The aim is to establish, by MACE-MPA-0 calculations in MACE 0.3.16, the pressure at which the mean nearest-neighbour distance of Cu2O (Pn-3m) equals 1.8154 Å to within 0.0040 Å. Runs are limited to 0, 5, 10, 15 and 20 GPa, and no intermediate settings are available.

At 0 GPa the result is 1.8584 Å. It is known that pressure usually brings the atoms closer together. As the present value is too high, the next run uses 5 GPa, which returns 1.8346 Å. A straight line through the last two runs suggests 9.0 GPa. The nearest setting that can be used is 10 GPa, giving 1.8156 Å. The value falls within tolerance, which concludes the search after three runs.